Picking one of the sheets that contain zirconium by its ionisation energy

We have 10 sheets that contain zirconium. We want one with an ionisation energy of 6.679 eV, give or take 0.030 eV. Each candidate is calculated separately with r2SCAN in VASP. All structures had been relaxed in advance. That relaxation used PBE+D3(BJ), a different method.

For each candidate, the band gap has been calculated before. These values are collected below.

| candidate | form | band gap (eV) |
|---|---|---|
| ZrSnSe3S | single layer | 1.07 |
| ZrS2 | parallel, S over Zr | 1.24 |
| Zr2Hf2Se3S5 | 2 layers | 0.86 |
| ZrSe2 | single layer | 0.69 |
| ZrP2H2O6 | 2 layers | 4.89 |
| ZrHf2S6 | single layer | 1.49 |
| ZrHf2Se3S3 | single layer | 0.96 |
| ZrSnS4 | 3 layers | 0.43 |
| ZrTiN2Cl2 | single layer | 1.45 |
| ZrNCl | 2 layers | 2.12 |

We can use earlier results for sheets that contain zirconium. In these, a larger band gap usually comes with a higher ionisation energy. So the band gap helps us choose. We start with ZrP2H2O6. The calculation gives 6.876 eV. The result is above what we want. We turn to ZrNCl, which has a smaller band gap of 2.12 eV. Its calculation gives 6.869 eV. The value lies above the target. The next candidate should have a smaller band gap. ZrHf2S6 has 1.49 eV, and it gives 6.683 eV. That is a match. The crystal meets the target of 6.679 eV, and the search ends after three runs.